This section describes a search for the pressure that brings the lattice parameter a of BaZrCl2O2 (P4mm) to 3.79 Å, within a tolerance of 0.01 Å. All runs used PBEsol in VASP. Runs could be performed only at 0, 4, 8 and 16 GPa.

The first run, at 8 GPa, gives 3.74 Å. At this point the value is too low. It is known that pressure usually shortens the lattice parameters. Following this, we chose 4 GPa, which gives 3.77 Å. Fitting a straight line to the last two points gives an estimate of about 1.3 GPa. The next run is at the nearest available setting, 0 GPa, and gives 3.79 Å. With this, the target of 3.79 Å is met within the tolerance, and the search is finished after three runs.

To make the procedure easier to follow, the runs described above are listed here in the order they were made.

\begin{tabular}{lr}
\hline
pressure (GPa) & a (Å) \\
\hline
8 & 3.74 \\
4 & 3.77 \\
0 & 3.79 \\
\hline
\end{tabular}